# Films that contain boron: selection by maximum atomic spin moment

Target: maximum atomic spin moment of 1.615 μB, tolerance 0.060 μB, among 10 films that contain boron. Maximum atomic spin moment is computed per candidate, using PBEsol in Quantum ESPRESSO 7.5. For each candidate, mean nearest-neighbour distance is already known from earlier calculations:

```
candidate       crystal structure                     film  mean nearest-neighbour distance (Å)
FeCo2NiB2(110)               Fmm2                    5.4 Å                               2.0231
FeNiB(010)                   Ima2                    5.0 Å                               2.0010
FeNiB2(110)                  Amm2                    6.2 Å                               1.9084
FeB(110)                 I4_1/amd                    6.2 Å                               1.9000
Fe2MoB4(001)                 Immm                   12.5 Å                               1.9331
Mg2MnB6(001)                 C2/m                   18.4 Å                               1.9147
FeCoMoB4(001)                   –  12 Å, Fe at the surface                               1.9316
MnCoMoB4(001)                   –  12 Å, Mn at the surface                               1.9365
Fe3NiB2(110)                 Fmm2                    5.4 Å                               2.0434
FeCoB(110)                   Fmmm                    3.5 Å                               1.9570
```

Guide for the selection: in earlier results for films that contain boron, mean nearest-neighbour distances and maximum atomic spin moments mostly rise together. Fe3NiB2(110) is run first and gives 2.553 μB. The result is above target, so FeCoB(110), with a smaller mean nearest-neighbour distance of 1.9570 Å, is next. It gives 2.404 μB. Result too high. Next candidate FeB(110), mean nearest-neighbour distance 1.9000 Å, smaller than before. Result 1.654 μB. That matches the target of 1.615 μB, so this crystal is the answer. Search closed after three runs.